## The volume per atom of NiPtSiGe (Pm) as a function of strain along [010] under uniaxial stress

Calculations with PBEsol in VASP serve to find the strain along [010] under uniaxial stress that brings the volume per atom of NiPtSiGe (Pm) to 14.006 Å³, to within 0.005 Å³. Calculations are available only at -1.5, -0.75, 0, +0.75 and +1.5 %, so the answer must be chosen from these settings.

At 0 %, the starting point, the result is 13.982 Å³. It is known that stretching a crystal usually gives it more volume. The present value is too low, so the search moves to +1.5 % and obtains 14.034 Å³. A linear estimate places the target at about +0.69 %. At +0.75 %, the nearest available setting, the result is 14.006 Å³. The result is within the tolerance, which ends the search after three runs.

The table below lists all runs described above, in the order in which they were performed.

\begin{tabular}{lr}
\hline
strain (\%) & volume per atom (Å³) \\
\hline
0 & 13.982 \\
1.5 & 14.034 \\
0.75 & 14.006 \\
\hline
\end{tabular}